The task is to find, among 13 films that contain zirconium, a crystal with an ionisation energy of 3.983 eV, to within 0.100 eV. Each candidate is calculated separately with HSE06@PBE in GPAW. Before these calculations, each structure had been relaxed with PBE. Earlier calculations give the band gap of each candidate. The table below lists these values.

| candidate | crystal structure | film | band gap (eV) |
|---|---|---|---|
| Zr2SnO6(010) | – | 8 Å, Sn at the surface | 3.26 |
| Zr2SO3(010) | – | 10 Å, S at the surface | 3.60 |
| Sr2ZrSnO6(100) | I4/m | 8.7 Å | 4.24 |
| ZrSiO4(001) | I4_1/a | 5.3 Å | 6.12 |
| Zr2HfO6(010) | – | 8 Å, Hf at the surface | 3.49 |
| ZrSiC2(11-20) | R3m | 9.9 Å | 1.50 |
| ZrGeO4(100) | I-4m2 | 7.7 Å | 4.34 |
| MgZrO3(11-20) | R3c | 5.3 Å | 5.71 |
| Zr5Se2O8(001) | – | 14 Å, Se at the surface | 3.01 |
| Zr2SiSnO8(100) | I-4m2 | 10.2 Å | 4.30 |
| ZrSO(001) | P2_13 | 8.6 Å | 3.25 |
| Zr3S2O4(100) | – | 7 Å, S at the surface | 2.60 |
| ZrGeTe4(110) | Cmc2_1 | 3.8 Å | 1.99 |

In earlier results for films that contain zirconium, crystals with a larger band gap mostly show a higher ionisation energy. The choice of candidate follows this trend.

We begin with Zr2SnO6(010). Its ionisation energy comes out as 7.173 eV. We are above the target, so the next crystal should have a smaller band gap. ZrSiC2(11-20) fits, with 1.50 eV, and gives 3.984 eV. We stop at ZrSiC2(11-20). Its value of 3.984 eV meets the target of 3.983 eV, after two runs in total.